A crystal with the chosen transverse speed of sound among crystals that contain carbon

Among 13 crystals that contain carbon, which one reaches a transverse speed of sound of 6.213 km/s, to within 0.100 km/s? Candidates are calculated one by one with r2SCAN in VASP. The following table gives the known mean atomic mass for every candidate.

| candidate | structure | mean atomic mass (u) |
|---|---|---|
| HfC | rock salt | 95.3 |
| Y3TlC | Pm-3m | 96.6 |
| TaMo3C4 | Pm-3m | 64.6 |
| InC | rock salt | 63.4 |
| Ti3TaC4 | Pm-3m | 46.6 |
| BiCN2F | Cmcm | 53.6 |
| Zr2CO | P4/mmm | 52.6 |
| ZrTaC2 | P-3m1 | 74.0 |
| TiC | rock salt | 29.9 |
| Ti6AlSnC2 | Fm-3m | 45.7 |
| Mg2C | antifluorite | 20.2 |
| ZrC | rock salt | 51.6 |
| TiNbC2 | P4/mmm | 41.2 |

Earlier results for crystals that contain carbon show that those with a higher mean atomic mass mostly have a lower transverse speed of sound. This guides the choice of the next candidate.

The calculation for Ti3TaC4, the first candidate, gives 5.270 km/s. The value falls short, so I move to TiC, where the mean atomic mass is lower (29.9 u). It gives 6.265 km/s. That matches the target of 6.213 km/s, and the search stops after two runs.